## Identifying a crystal with a specified ionisation energy among films that contain oxygen

Among 8 films that contain oxygen, we searched for one with an ionisation energy of 5.9 eV to within 0.1 eV. Each candidate was calculated in turn with TM as implemented in VASP. All structures were first relaxed with HSE06, a method other than the one used here. For each candidate, the band gap has been calculated previously. The values are collected below.

```
candidate        crystal structure    film  band gap (eV)
NbGaO4(001)                   P2/c   4.9 Å            2.9
ZnSiO3(11-20)                  R-3   9.5 Å            3.0
CaSnO3(10-11)                  R-3   9.1 Å            2.2
ScZrTaO6(100)               P4_2nm   7.2 Å            3.5
SrTa2O6(11-20)               P-31m  10.6 Å            4.2
GaBiTeO6(11-20)               P312   7.8 Å            2.3
Ga2O3(010)                    Pbcn  10.0 Å            1.2
HfO2(110)                   P2_1/c  10.8 Å            2.8
```

Among films that contain oxygen, a larger band gap mostly goes with a higher ionisation energy, according to earlier results. We use this to guide the search. We started with ScZrTaO6(100), which gave 7.5 eV. The value was too high. The next candidate, CaSnO3(10-11), has a smaller band gap of 2.2 eV, and it gave 5.0 eV. A linear estimate from the last two results places the target near a band gap of 2.7 eV. The closest remaining candidate is HfO2(110) (2.8 eV), which gave 5.9 eV. It is therefore the crystal that was looked for. The search required three runs.